Search over biaxial strain in the (001) plane for a chosen band gap of InCu7O4 (C2/m)

At which biaxial strain in the (001) plane does the band gap of InCu7O4 (C2/m) come to 0.42 eV, within 0.01 eV? The search answers this with PBEsol calculations in GPAW. Atomic positions and cells were relaxed beforehand with PBE. Calculations are available only at -1, -0.5, 0, +0.5 and +1 %.

At +1 %, the first run gives 0.53 eV.

A value that is too high came from the first run. That run used a setting at the end of the range. The remaining candidates all lie on one side. +0.5 % comes next. The result is 0.50 eV.

A linear estimate gives about −0.83 %. The run is made at −1 %, as close as the settings allow. The result is 0.42 eV.

The tolerance is met. The search took three runs in total.

The following table repeats the runs from the text. Their order matches the order in which they were made.

```json
[
  {"strain (%)": 1, "band gap (eV)": 0.53},
  {"strain (%)": 0.5, "band gap (eV)": 0.50},
  {"strain (%)": -1, "band gap (eV)": 0.42}
]
```